# Screening crystals of space group P-6m2 for a target density of states near the Fermi level

Goal: find a crystal among 12 crystals of space group P-6m2 with a density of states near the Fermi level of 1.3 states/eV per atom ± 0.1 states/eV per atom. Each candidate gets its own LDA run in SIESTA.

For each candidate, the mean nearest-neighbour distance from earlier calculations is as follows.

| candidate | mean nearest-neighbour distance (Å) |
|---|---|
| WMoAs2I2 | 2.666 |
| TaAsI | 2.693 |
| WMoSb2I2 | 2.777 |
| Ta2VN3 | 2.138 |
| WMoBi2I2 | 2.837 |
| HfTa3 | 2.875 |
| VMoN2 | 2.080 |
| NbReS4 | 2.414 |
| Nb2MoCN2 | 2.179 |
| CuRu3 | 2.586 |
| Cu3Sn | 2.521 |
| ReWTe2S2 | 2.565 |

For crystals of space group P-6m2, previous results show the density of states near the Fermi level is mostly higher where the mean nearest-neighbour distance is larger. We use this to pick the next candidate.

First candidate: WMoAs2I2. Its density of states near the Fermi level comes out at 0.8 states/eV per atom. The result is below the target, so the next candidate should have a larger mean nearest-neighbour distance. WMoBi2I2 has 2.837 Å and comes out at 1.0 states/eV per atom. That's too low, so next is a crystal with a larger mean nearest-neighbour distance: HfTa3, at 2.875 Å. It gives 1.3 states/eV per atom. HfTa3 meets the target of 1.3 states/eV per atom with 1.3 states/eV per atom, after three runs.